# On the pressure required for a given band gap of SbI3 (R-3)

The aim was a band gap of 1.86 eV for SbI3 (R-3), to within 0.02 eV, by adjusting the pressure. The calculations used PBE+D3(BJ) in VASP. The available settings are limited to 0, 2, 4 and 8 GPa, so the answer has to be taken from among these.

At 0 GPa, the calculation gives 2.00 eV.

With the first run at the end of the available range giving a value that is too high, all remaining settings lie on one side of it. Of these, 4 GPa is tried next and gives 1.78 eV.

Drawing a straight line through the two most recent points puts the target near 2.5 GPa, so the next run is at 2 GPa, the closest setting available, and it yields 1.86 eV.

That is close enough to the target of 1.86 eV, and the search concludes after three runs.